**Picking one of the crystals that contain nickel by its mean nearest-neighbour distance**

The question here is which of 11 crystals that contain nickel has a mean nearest-neighbour distance of 2.3995 Å, within 0.0300 Å, where the mean nearest-neighbour distance is calculated with PBE in Quantum ESPRESSO one candidate at a time. Each candidate's mean atomic mass is known in advance, as shown in the following table.

```
candidate           mean atomic mass (u)
NiPt3 (Cu3Au type)                 161.0
VNi4Mo (C2/m)                       63.6
BaZrNi10 (P6/mmm)                   68.0
InNiAuSn (P3m1)                    122.3
NiH (P4_2/mmc)                      29.9
MgAlNi6C2 (P4/mmm)                  42.7
Hf2NiPtSn2 (R3m)                   141.4
GaFeNi2N (P4/mmm)                   51.4
NiPdPt4Si3 (Pm)                    114.4
Ni3PdSi8 (P4/mmm)                   42.3
Ni4SiGe (Pmmn)                      55.9
```

Among crystals that contain nickel, a higher mean atomic mass has mostly gone together with a larger mean nearest-neighbour distance in earlier results. We use this to choose the next candidate.

Starting with GaFeNi2N, the mean nearest-neighbour distance is 2.0498 Å. Below target. The next choice is NiPdPt4Si3, with a higher mean atomic mass of 114.4 u. Its result is 2.4112 Å. This crystal therefore fulfils the search, which ends after two runs.